### Crystals of space group Pmm2: a search by formation energy

We search 12 crystals of space group Pmm2 for one with a formation energy of -2.3833 eV/atom, allowing 0.1000 eV/atom either way. Each candidate is calculated on its own, with SevenNet-l3i5 in SevenNet. Here is the mean atomic mass of each candidate, which is already known:

| candidate | mean atomic mass (u) |
|---|---|
| Ta2NbPS10 | 57.6 |
| Hf3SiGe2Sn2O16 | 50.1 |
| MnBeSeS | 43.7 |
| HfNb3Se5O3 | 75.0 |
| ScTaPb2O6 | 73.6 |
| CsBiTeSe | 137.1 |
| NaScZr2O6 | 34.6 |
| SrCaHfTiO6 | 45.0 |
| Hf3SnO8 | 65.2 |
| WMoC2 | 76.0 |
| Al3InSb2As2 | 73.6 |
| Cu3Ag3Sn2 | 94.0 |

We can use a trend seen in earlier results for crystals of space group Pmm2. Those with a higher mean atomic mass mostly have a higher formation energy, which tells us where to look.

1. We begin with Hf3SnO8, and the result is -2.9913 eV/atom.
2. That is too low, so next we try a crystal with a higher mean atomic mass: WMoC2, whose mean atomic mass is 76.0 u. It gives -0.2014 eV/atom.
3. That is too high, so next we try a crystal with a lower mean atomic mass: ScTaPb2O6, whose mean atomic mass is 73.6 u. It gives -2.3502 eV/atom.

This crystal meets the target of -2.3833 eV/atom, so no more candidates need to be checked. In total the search took three runs.